**In search of the right share of Sb replaced by Bi: the mean nearest-neighbour distance of B2SbAs (P-4m2)**

At which share of Sb replaced by Bi does the mean nearest-neighbour distance of B2SbAs (P-4m2) reach 2.177 Å, within 0.002 Å? Calculations with PBE in VASP are used to answer this question. Within this study, a crystal can be computed at 0, 25, 50, 75 and 100 % only.

An initial run is made at 100 %, and it gives 2.193 Å. With the extreme setting of the first run giving too high a result, every remaining candidate lay on a single side of it. Of these, 75 % was tried next, and the calculation returned 2.181 Å.

That moved in the right direction, though not sufficiently. Continuing to 50 % yields 2.176 Å. This satisfies the requirement. The setting 50 % gives 2.176 Å, close enough to 2.177 Å, after three runs.